### Finding the share of N replaced by C at which HfN (rock salt) has a desired mean nearest-neighbour distance

The aim was to find the share of N replaced by C at which HfN (rock salt) attained a mean nearest-neighbour distance of 2.2705 Å within 0.0030 Å. Calculations were performed with optB86b-vdW in VASP. Only the settings 0, 25, 50, 75 and 100 % were available for the calculations.

At 0 %, the initial run resulted in 2.2578 Å. An extreme setting was used first, and its result was too low. This left settings on one side only. Of these, 25 % was calculated next, with a result of 2.2718 Å. This value fell within the tolerance, so the search was concluded after two runs. Interpolation between the runs indicated that exactly 2.2705 Å would be reached at about 22.7 %.